Tuning the transverse strain of BaZr2PbO6 (Pmm2) through the strain along [001] under uniaxial stress

Our aim is to find the strain along [001] under uniaxial stress at which BaZr2PbO6 (Pmm2) has a transverse strain of -0.42 %, within 0.04 %. To this end we carry out a series of PBEsol calculations in Quantum ESPRESSO. In answering this, we are restricted to the settings at which a run can be made, namely -1.6, -0.8, +0.8 and +1.6 %.

At -0.8 %, the first calculation gives a value of 0.21 %. To correct a value that is too high, we use the fact that a crystal that is stretched in one direction usually shrinks across it. It points to +1.6 % as the next setting, for which we find -0.43 %. With -0.43 % at +1.6 %, the target of -0.42 % is reached, and the search ends after two runs.